A search of crystals that contain selenium for a given band gap

Target: a band gap of 0.80 eV, within 0.10 eV, among 14 crystals that contain selenium. Method: LDA in Quantum ESPRESSO, one candidate per run. The geometries come from a prior relaxation with r2SCAN, a method other than the one used for the properties. The table gives the known mean atomic mass of all candidates.

```
candidate,mean atomic mass (u)
GeSe2O6 (P2_1/c),36
HfSe2 (Pca2_1),112
CdCuSe2 (R3m),83
Pb3TeSe2 (C2/m),151
HfTi3Se8 (C2/m),79
IrSe2 (C2/m),117
ZnCuSe2 (R3m),72
Na3TaSe3S (R3m),65
Cd2SeS (I-42d),84
Zn3CdTe2Se2 (Cmm2),90
Zn5SeS4 (I-4m2),53
Zn5SeS4 (Imm2),53
Zn3CdSe4 (P-43m),78
MgCdSe2 (P3m1),74
```

A guide for the search comes from earlier results for crystals that contain selenium. Within this group, a higher mean atomic mass mostly goes with a smaller band gap.

The first candidate is Zn3CdTe2Se2, with a band gap of 0.51 eV.

The value is too low. We move to a lower mean atomic mass and take CdCuSe2 (83 u), which gives 0.00 eV.

The rule of thumb fails for CdCuSe2, whose result moved away from the target. The mean atomic mass is not all that counts, and further candidates are tried. Since the value is too low, the next crystal should have a lower mean atomic mass. The choice is Na3TaSe3S, at 65 u, and it yields 2.70 eV.

A linear estimate from the last two results places the target near a mean atomic mass of 78 u. The closest remaining candidate is Zn3CdSe4, with 78 u, which yields 0.76 eV.

The result matches the target of 0.80 eV within the tolerance, and this crystal is the one sought. The search ends after four runs.